Density across crystals of space group C2/m that contain nitrogen and choice of a crystal with the wanted value

The aim is to identify, among 13 crystals of space group C2/m that contain nitrogen, one with a density of 13.65 g/cm³ (within 0.20 g/cm³), calculating candidates one after another with MACE-MPA-0 in MACE.

The mean atomic mass is already known for every candidate and is listed below.

```
candidate,mean atomic mass (u)
Zr4HfN5,61.3
TaNb5N6,60.8
Ti5NbN6,34.7
Hf2V2CN3,64.1
Hf5Ti3N8,71.8
Ta2V2CN3,64.7
Sc4InN5,36.5
ZrTi5N6,34.6
Sc3Al2N5,25.9
W5Mo3N8,82.4
Sc3Ga2N5,34.4
Sc3In2N5,43.5
Y2Sc3N5,38.3
```

In earlier results for crystals of space group C2/m that contain nitrogen, a higher mean atomic mass usually came with a higher density. Candidates were selected with this in mind.

To begin, Ti5NbN6 is taken, giving a density of 5.90 g/cm³.

Below target. Next is W5Mo3N8, chosen for its higher mean atomic mass (82.4 u), with the result 13.78 g/cm³.

This crystal is therefore the one sought, and the search ends here.